The question was at which strain along [1-100] under uniaxial stress the volume per atom of WMo (R3) reaches 16.58 Å³, within 0.01 Å³. I answered it with EAM calculations in LAMMPS. The setup allows runs at -0.5, 0, +0.5 and +1 %, but not at any other setting.

The first run, at 0 %, gave 16.55 Å³. With the current value too low, and given that stretching a crystal usually gives it more volume, the sensible next step was +1 %. It produced 16.61 Å³. A linear estimate from the last two runs gives about +0.50 %. Running at +0.5 %, the nearest setting available, gave 16.58 Å³. Since that falls inside the tolerance, no further runs were needed. In total it took three runs.